### Pressure as a means of setting the band gap of AlGa2B3N6 (R3)

We determine the pressure at which the band gap of AlGa2B3N6 (R3) reaches 1.665 eV to within 0.040 eV, using rev-vdW-DF2 calculations in VASP. The search is restricted to the discrete settings 0, 1.5, 3 and 6 GPa.

A first run is performed at 0 GPa and gives 2.213 eV.

The starting setting lay at the end of the available range and produced a value that was too high. Only settings on one side are thus admissible, and 3 GPa, tested next, gives 1.674 eV. This value meets the target within the tolerance, and no further calculations are required.